Calculations with r2SCAN in VASP are used to find the pressure at which TaPbSe2 (P-6m2) has a density of 9.37 g/cm³, within 0.03 g/cm³. No settings other than 0, 1, 2, 3 and 4 GPa can be used for runs.

The search is started at 2 GPa, where 9.49 g/cm³ is obtained.

Because pressure raises the density, and the value so far is too high, the search was moved to 0 GPa. A value of 9.23 g/cm³ was found.

A straight-line estimate through the last two points gives about 1.1 GPa. The nearest available setting is 1 GPa, and it yields 9.36 g/cm³.

The tolerance is met, and the search is concluded after three runs.